At what biaxial strain in the (0001) plane does NbMoCN (P3m1) reach a density of states near the Fermi level of 0.236 states/eV per atom, within 0.008 states/eV per atom? To find out, I run calculations with r2SCAN in VASP. These calculations start from structures relaxed earlier with PBE. The calculations can be set up at -2.4, -1.2, 0, +1.2 and +2.4 %, and at no other settings.

At +2.4 % the result is 0.386 states/eV per atom. The value from the first run, taken at an end of the range, was too high. The settings left to try all lie on the same side of it. Of these, 0 % is next, with a result of 0.294 states/eV per atom. From the last two runs, a linear estimate gives -1.5 %. The closest setting available is -1.2 %, and it gives 0.261 states/eV per atom. Linearly, the last two runs point to about -2.1 %. The run at -2.4 %, as close as the settings allow, gives 0.235 states/eV per atom. The result is within the tolerance, so no further runs are needed. The search took four runs in total.